Which biaxial strain in its plane gives CrGeTe3 (single layer) a mean nearest-neighbour distance of 2.5880 Å? A deviation of up to 0.0020 Å is accepted. The mean nearest-neighbour distance is calculated with PBEsol in GPAW. Calculations can be done for -1.2, 0, +1.2 and +2.4 % and for no other setting.

The first run, at -1.2 %, gives 2.5728 Å. So far the result is too low. We know that stretching a crystal usually moves its atoms apart. That points to +1.2 %, which gives 2.5916 Å. Since the target falls between the values at -1.2 % and +1.2 %, 0 % comes next. This gives 2.5820 Å. 0 % and +1.2 % are neighbours, and the target of 2.5880 Å falls between their results. Neither is close enough. The better of the two is +1.2 %, at 2.5916 Å. Between them, a straight line crosses 2.5880 Å at about +0.8 %.